# Search over pressure for a target density of SrAl2Si2 (P-3m1)

This section determines the pressure for which SrAl2Si2 (P-3m1) has a density of 2.92 g/cm³, with a tolerance of 0.01 g/cm³. The calculations were done with MACE at the MACE-MPA-0 level. Settings other than 0, 1, 2 and 3 GPa cannot be run.

The search starts at 2 GPa, with a result of 3.00 g/cm³. The current result is too high. Since pressure raises the density, the next run uses 0 GPa, on the side this indicates. It gives 2.91 g/cm³. This is within the tolerance, and the search ends. For exactly 2.92 g/cm³, interpolation between the runs gives a setting of about 0.22 GPa.